The aim is to identify the thickness of a film with (10-10) faces for which the minimum direct gap of AlP (wurtzite) equals 1.816 eV to within 0.002 eV. This is addressed by calculations with Quantum ESPRESSO 7.5 at the PBEsol level. Runs are possible at 6.7, 10, 13.4 and 16.7 Å only, and no other settings were considered.

Starting at 10 Å, the calculation yields 1.835 eV.

With the value too high and the direction of change not yet known, a second setting, 6.7 Å, is tried. This gives 2.033 eV.

The previous step went in the wrong direction, so the next calculation is performed at 13.4 Å, on the other side, and gives 1.816 eV.

This is within the tolerance of the target, 1.816 eV, and the search was ended after three runs.

All runs described above are listed in the following table in the order in which they were performed.

```
thickness (Å)  minimum direct gap (eV)
10                               1.835
6.7                              2.033
13.4                             1.816
```